Question for this entry: which of the 12 point defects in crystals that contain niobium reaches a gap between filled and empty levels of 1.575 eV (within 0.200 eV)? Each candidate gets its own r2SCAN+D3(BJ) calculation in the unnamed plane-wave code. Listing the change in volume per atom of each candidate, taken from calculations done before:

```
candidate  crystal structure                      defect  change in volume (%)
NbGaO4                  P2/c  Ta-doped, cell of 48 atoms                 -0.08
HfNb3O6                  R-3  Ta-doped, cell of 40 atoms                 -0.53
KNbO3                   Amm2  Ge-doped, cell of 40 atoms                 -2.62
LaYNb2O8                  C2  Ti-doped, cell of 24 atoms                 -0.81
ScNbO4                  P2/c  La-doped, cell of 24 atoms                  4.15
Ba3Nb2O8                R-3m  Ta-doped, cell of 26 atoms                  0.09
LiNbO3                   R3c                    7.14% Cu                  0.50
TaNbP2                  Imm2   S-doped, cell of 36 atoms                 -0.18
NaLiNb2O6                 R3   N-doped, cell of 40 atoms                  0.50
NbS3                     P-1  Mo-doped, cell of 32 atoms                 -1.25
Mg3Nb6O11              P-3m1  Ti-doped, cell of 40 atoms                 -0.77
NbI2O                     C2                      25% Ta                 -0.52
```

Among point defects in crystals that contain niobium, a larger change in volume per atom has mostly gone with a larger gap between filled and empty levels in earlier results, so I let that guide the choice.

I started with S-doped TaNbP2 and got 0.000 eV.

Too low. I moved to LiNbO3 with 7.14% Cu, whose change in volume per atom is larger (0.50 %), and got 1.659 eV.

That matches 1.575 eV within tolerance, so I have my crystal.